Which of 12 crystals of four elements has a band gap of 1.377 eV, within 0.100 eV? To find out, we calculate the band gap with HSE06 in the unnamed code for one candidate after another. The mean nearest-neighbour distance of each candidate is known from earlier calculations and is listed below.

```
candidate    structure  mean nearest-neighbour distance (Å)
Li2HgSiSe4       I-42m                                2.393
Al4HgAs4Se         R3m                                2.459
AlIn3As3N         P3m1                                2.402
Y2Sc4As3Te3        P-1                                2.789
Zr3Al3Cu2Pd      P-62m                                2.613
NiAuPd4Sn2        Pmmm                                2.780
AlGaCu2O4         R-3m                                1.881
Ba3HfTi2O9       P-3m1                                2.156
Sc2InCu3O6        C2/m                                1.911
AlCdBiTe           R3m                                2.732
Ca3ZrHf2N6        C2/m                                2.297
MgSnAsP            R3m                                2.513
```

Earlier results for crystals of four elements show that those with a larger mean nearest-neighbour distance mostly have a smaller band gap. This guides the choice of the next candidate. The search begins with Sc2InCu3O6, and the result is 3.191 eV. The value is too high, which points to a larger mean nearest-neighbour distance. The next choice, Ca3ZrHf2N6 at 2.297 Å, yields 1.433 eV. That matches the target of 1.377 eV, so this crystal is the one sought.